Adjustment of strain along [001] under uniaxial stress to reach a specified band gap for LiInO2 (I4_1/amd)

The strain along [001] under uniaxial stress required for the band gap of LiInO2 (I4_1/amd) to reach 2.03 eV, within a tolerance of 0.01 eV, is located by a series of LDA runs in VASP. Calculations were restricted to -2, -1, 0, +1 and +2 %.

The search is started at +2 %, where 2.00 eV is obtained. The value from the first run at an extreme setting was found to be too low, which left settings on one side only. 0 % was taken next and gave 2.07 eV. A straight line through the last two runs reaches the target at about +1.1 %. The nearest available setting, +1 %, gives 2.03 eV. This result is within the tolerance, so the search was concluded.

The runs are summarized below in chronological order.

| strain (%) | band gap (eV) |
|---|---|
| 2 | 2.00 |
| 0 | 2.07 |
| 1 | 2.03 |